### Screening films that contain aluminium for a specified electron affinity

Aim: to find which of 9 films that contain aluminium has an electron affinity of 3.99 eV, within 0.07 eV. The electron affinity is calculated with PBEsol in Quantum ESPRESSO 7.5, one candidate at a time.

The band gap of each candidate is known from earlier calculations and is listed below.

```
candidate	crystal structure	film	band gap (eV)
AlN(11-20)	wurtzite	6.2 Å	2.8
AlGaInP3(010)	Cm	3.9 Å	1.9
Al2GaAs2P(010)	Imm2	17.8 Å	0.9
AlGa3InP5(11-20)	R3m	3.9 Å	1.9
AlBN2(11-20)	R3m	5.7 Å	2.6
Al2GaN3(010)	Imm2	9.4 Å	2.2
AlBPN(11-20)	P3m1	7.9 Å	1.7
Sc2Al3InN6(10-10)	P31m	9.8 Å	2.1
InAlN2(11-20)	R3m	5.0 Å	0.5
```

Among films that contain aluminium, earlier calculations indicate that a larger band gap usually goes with a smaller electron affinity, and the search is guided accordingly.

Candidate 1: InAlN2(11-20). Result: 4.43 eV. Too high. Moving to a larger band gap, the search takes Al2GaAs2P(010), whose band gap is 0.9 eV, and obtains 4.38 eV. Since the value lies above the target, AlBPN(11-20) is chosen for its larger band gap of 1.7 eV. Its result is 3.53 eV. After three runs, the search was stopped. The selection rule, applied to the data collected, places the required band gap between 0.9 eV and 1.7 eV. No untried candidate lies within these bounds. Nearest result: Al2GaAs2P(010), with 4.38 eV.